Selecting a candidate by mean nearest-neighbour distance from crystals that contain niobium

To find which of 10 crystals that contain niobium reaches a mean nearest-neighbour distance of 2.788 Å (within 0.030 Å), candidates were run one by one with HSE06 in VASP.

Known values of mean atomic mass for all candidates are given in the following table.

| candidate | structure | mean atomic mass (u) |
|---|---|---|
| NbRuP | half-Heusler | 75 |
| Nb4Co4SiGe3 | P-43m | 71 |
| CaNbNO2 | P4mm | 36 |
| TaNbAs2 | Imm2 | 106 |
| AgNbO3 | P4mm | 50 |
| BaCaScNbO6 | R3 | 41 |
| Nb2O5 | C2/m | 38 |
| BaScNbSnO6 | R3m | 49 |
| TaNbIn2O8 | P2 | 53 |
| NbPt | CsCl type | 144 |

For crystals that contain niobium, earlier results link a higher mean atomic mass to a larger mean nearest-neighbour distance in most cases. The choice of candidates follows that trend. A first calculation for TaNbAs2 returns 2.599 Å. Next, NbPt, picked for its higher mean atomic mass of 144 u because the last value was too low. It returns 2.790 Å. That matches the target of 2.788 Å, and the search ends after two runs.